Finding a crystal with a given transverse speed of sound among crystals of three elements

The question is which of 11 crystals of three elements has a transverse speed of sound of 3.62 km/s, within 0.09 km/s. It is answered by calculating the transverse speed of sound of the candidates one by one, with SevenNet-l3i5 in SevenNet. Earlier calculations have provided the mean nearest-neighbour distance of all candidates. They are collected in the following table.

| candidate | structure | mean nearest-neighbour distance (Å) |
|---|---|---|
| FeRu5Sn6 | C2/m | 2.654 |
| VMoN2 | Pmm2 | 2.107 |
| W2MoSi6 | C222 | 2.562 |
| ZnCd4O5 | R-3m | 2.334 |
| Cu2PdPt | C2/m | 2.650 |
| Co2NiSn | P4/mmm | 2.627 |
| MnFePd6 | Fm-3m | 2.758 |
| Hg4TeSe3 | P3m1 | 2.736 |
| In3Sb2P | Pmm2 | 2.722 |
| Ag3Pd3Sn2 | Pmm2 | 2.831 |
| W2MoC3 | Cm | 2.197 |

In earlier results for crystals of three elements, crystals with a larger mean nearest-neighbour distance mostly showed a lower transverse speed of sound. Candidates are therefore picked with this trend in mind.

A value of 2.54 km/s is obtained for MnFePd6, the first candidate. The result lies below the target. For this reason W2MoSi6 is taken next, as its mean nearest-neighbour distance is smaller (2.562 Å). A value of 2.98 km/s is obtained. If a straight line is drawn through the last two results, the target is expected at a mean nearest-neighbour distance of about 2.277 Å. The closest candidate left is ZnCd4O5 (2.334 Å), for which 2.22 km/s is obtained. The result for ZnCd4O5 has moved away from the target, against the rule of thumb. So mean nearest-neighbour distance is not all that counts, and the search is continued. A smaller mean nearest-neighbour distance should bring the value up, so VMoN2 is chosen, with 2.107 Å. Its result is 4.17 km/s. The next candidate is chosen with a straight line through the last two results, which meets the target at a mean nearest-neighbour distance of about 2.171 Å. This is closest to W2MoC3 (2.197 Å), which gives 3.66 km/s. This result lies within the tolerance, and the search among the crystals is stopped here after five runs.